The question was which of these 11 crystals of space group C2/m that contain selenium has a density of 6.587 g/cm³, give or take 0.060 g/cm³. I ran the candidates one by one with PET-MAD-S 1.6+D3(BJ) in UPET. The mean atomic mass is already known for every candidate. Here it is:

| candidate | mean atomic mass (u) |
|---|---|
| WSeS | 98.3 |
| GeSn3Se8 | 88.4 |
| KHgSe | 106.2 |
| HgPSe3 | 93.7 |
| Bi2Sb4Te3Se6 | 117.4 |
| Sb4Se3S3 | 82.0 |
| BiSbTe2Se | 133.0 |
| HfSeS | 96.5 |
| Sb4Te3Se3 | 110.7 |
| GeSeS | 61.2 |
| HfSnSe4 | 102.2 |

The choice follows a trend seen for crystals of space group C2/m that contain selenium: where the mean atomic mass is higher, the density is mostly higher too.

I started with Sb4Te3Se3, which gave 6.049 g/cm³. That is too low, so I picked a crystal with a higher mean atomic mass: Bi2Sb4Te3Se6, at 117.4 u. It gave 6.633 g/cm³. This one fits, so I stopped here.